# Screening crystals that contain oxygen for a wanted minimum direct gap

Among 10 crystals that contain oxygen, the goal is a minimum direct gap of 4.23 eV, within 0.10 eV. Candidates are calculated individually with LDA using GPAW. For the structures themselves, a relaxation with r2SCAN was done first, and these calculations start from it. The table below lists the mean atomic mass of each candidate, which is known in advance.

| candidate | mean atomic mass (u) |
|---|---|
| ScBiO3 (I4/mcm) | 60 |
| Si3SnO8 (Immm) | 28 |
| Ge2SnO6 (C222) | 40 |
| CaSeO4 (Cmcm) | 31 |
| Sr3HfTi2O9 (P4/mmm) | 45 |
| ZnAl4CdO8 (F-43m) | 30 |
| GeSn3O8 (Pmmm) | 46 |
| SnSiO4 (F-43m) | 35 |
| K2CaC2O6 (R-3m) | 22 |
| Hf3SnO8 (Immm) | 65 |

For crystals that contain oxygen, earlier results show that those with a higher mean atomic mass mostly have a smaller minimum direct gap. That helps decide which candidate to try next.

Starting with Hf3SnO8, the calculated minimum direct gap is 2.58 eV. Since the result is too low, I moved to a crystal with a lower mean atomic mass, namely Sr3HfTi2O9 (45 u), which gives 2.04 eV. For Sr3HfTi2O9 the result moved away from the target, which shows that the mean atomic mass alone is not a reliable guide. Since the result is too low, I moved to a crystal with a lower mean atomic mass, namely K2CaC2O6 (22 u), which gives 4.21 eV. With this result the crystal counts as a match for 4.23 eV, and no further candidates need to be checked.